At which biaxial strain in its plane does the mean nearest-neighbour distance of TlI (single layer) come to 3.324 Å, within 0.001 Å? To answer this, PBE calculations are run in Quantum ESPRESSO 7.5 at several settings. Runs are available only at the following settings: 0, +0.5, +1 and +2 %.

The first run, at +0.5 %, gives 3.332 Å.

This is above the target, and a single run does not show which way to move, so a second run is made at +1 %. It gives 3.324 Å.

With this result inside the tolerance, the workflow stops, having used two runs in total.